In this example we have 11 films that contain calcium and want to find one whose surface energy is 0.83 J/m², within 0.02 J/m². The surface energy is calculated for one candidate at a time, using MACE-MPA-0 in MACE.

We can draw on earlier calculations here, since they give the mean nearest-neighbour distance of every candidate. The table that follows summarizes them.

<table>
<tr><th>candidate</th><th>crystal structure</th><th>film</th><th>mean nearest-neighbour distance (Å)</th></tr>
<tr><td>CaAlCuSb2(11-20)</td><td>P3m1</td><td>8.8 Å</td><td>2.72</td></tr>
<tr><td>BaCaZr2O6(100)</td><td>Imm2</td><td>8.9 Å</td><td>2.14</td></tr>
<tr><td>Ca2CuCl2O2(100)</td><td>I4/mmm</td><td>7.6 Å</td><td>2.31</td></tr>
<tr><td>SrCa2BiP(110)</td><td>P4/mmm</td><td>6.1 Å</td><td>2.89</td></tr>
<tr><td>CaAlInO4(11-20)</td><td>R3m</td><td>8.5 Å</td><td>1.98</td></tr>
<tr><td>CaSnO3(0001)</td><td>R-3</td><td>5.1 Å</td><td>2.12</td></tr>
<tr><td>CaSi(001)</td><td>Cmcm</td><td>9.7 Å</td><td>2.73</td></tr>
<tr><td>CaRuO3(100)</td><td>Pnma</td><td>5.5 Å</td><td>2.01</td></tr>
<tr><td>SrCaSi(010)</td><td>Pnma</td><td>7.3 Å</td><td>2.97</td></tr>
<tr><td>CaCo2As2(101)</td><td>I4/mmm</td><td>7.5 Å</td><td>2.42</td></tr>
<tr><td>CaLi2(100)</td><td>I4/mmm</td><td>9.5 Å</td><td>3.13</td></tr>
</table>

A helpful pattern comes from earlier results for films that contain calcium: when the mean nearest-neighbour distance is larger, the surface energy is mostly lower. We use this to decide where to look.

The first candidate is SrCaSi(010), and the calculation gives a surface energy of 0.67 J/m². That falls short of the target, so we move to a smaller mean nearest-neighbour distance and calculate CaAlCuSb2(11-20) (2.72 Å). The result is 0.46 J/m². Contrary to the rule, CaAlCuSb2(11-20) takes us further from the target. Clearly the mean nearest-neighbour distance alone does not decide the outcome, so we carry on. To bring the value up toward the target, we pick a crystal with a smaller mean nearest-neighbour distance, namely CaSnO3(0001) with 2.12 Å. It yields 0.84 J/m². With this result we have found the crystal we were after, and no further calculations are needed. In total, the search for 0.83 J/m² took three runs.